Which of 15 crystals of four elements has a maximum zone-centre phonon frequency without LO shift of 339.35 cm⁻¹, within 5.00 cm⁻¹? We answer this one candidate at a time. Each calculation uses Stillinger-Weber in LAMMPS.

The bulk modulus of every candidate is known from earlier calculations. It is shown below.

| candidate | structure | bulk modulus (GPa) |
|---|---|---|
| Hg6Te4SeS | C222 | 47.1 |
| Zn5CdSe3S3 | P3m1 | 74.2 |
| ZnHg2SeS2 | I-4m2 | 66.9 |
| Zn3CdSeS3 | Amm2 | 80.4 |
| Cd5Te2Se2S | Imm2 | 49.0 |
| Zn5CdTeS5 | P3m1 | 98.5 |
| Zn4TeSeS2 | Pmm2 | 86.7 |
| Zn4CdSeS4 | R3m | 80.9 |
| Zn2Cd4TeS5 | P3m1 | 73.1 |
| ZnCd2Hg3Te6 | Cm | 44.1 |
| Zn5Hg2TeS6 | R3m | 96.0 |
| Zn5Cd5Te8S2 | Cm | 52.5 |
| Zn6TeSe2S3 | P3m1 | 94.3 |
| Cd4Hg2Se3S3 | P3m1 | 57.6 |
| Cd6Te3SeS2 | P31m | 48.3 |

We limit the rule to crystals of four elements. For these, earlier results show that a higher bulk modulus mostly means a higher maximum zone-centre phonon frequency without LO shift. The next candidate is chosen accordingly.

First candidate: Cd5Te2Se2S, with a maximum zone-centre phonon frequency without LO shift of 361.10 cm⁻¹.

Too high. The next candidate needs a lower bulk modulus. We take ZnCd2Hg3Te6, at 44.1 GPa. The result is 250.59 cm⁻¹.

The linear estimate from the last two results is a bulk modulus of about 48.0 GPa. The closest remaining candidate is Cd6Te3SeS2, with 48.3 GPa. Its result is 339.98 cm⁻¹.

This matches the target of 339.35 cm⁻¹. The crystal sought is found after three runs.